Hunting through crystals that contain oxygen for a target band gap

I had 8 crystals that contain oxygen and wanted one with a band gap of 2.36 eV, give or take 0.10 eV. Using LAK in VASP 6.6.1, I calculated the band gap for one candidate after another.

Here is the formation energy of each candidate, as found in earlier calculations.

```
candidate        formation energy (eV/atom)
BaSrScBiO6 (R3)                     −2.6997
IrRuO4 (Cmmm)                       −1.2264
WO2 (rutile)                        −2.0659
Ge2O3 (P2_1/c)                      −1.4908
Na2PdO6 (R-3)                       −0.7623
NaO (P-62m)                         −1.3274
AlInB2O6 (R-3)                      −2.7044
ScBiO3 (P3m1)                       −2.3926
```

Earlier results offer a useful hint for crystals that contain oxygen. Those with a higher formation energy mostly have a smaller band gap, so I chose with that in mind. I began with Na2PdO6 and got 0.57 eV. The result is below the target, so I picked Ge2O3, whose formation energy is lower at −1.4908 eV/atom. It gives 2.33 eV. This crystal fits the target of 2.36 eV, and I stopped there after two runs.